Film height of InSbTe3 (single layer) as a function of biaxial strain in its plane

Runs in Quantum ESPRESSO with PBE+D3(BJ) are used to find the biaxial strain in its plane at which the film height of InSbTe3 (single layer) comes to 6.908 Å, to within 0.010 Å. No setting other than 0, +0.8, +1.6 and +3.2 % can be run.

First run at 0 %: the result is 7.142 Å. Since the first run sat at the edge of the available settings and its value was too high, the remaining settings all lie on one side. Of these, +1.6 % is tried next and gives 7.026 Å. On a linear estimate the target lies at about +3.23 %. The nearest setting that can be used is +3.2 %. It gives 6.902 Å. The result is within the tolerance. The search is complete after three runs.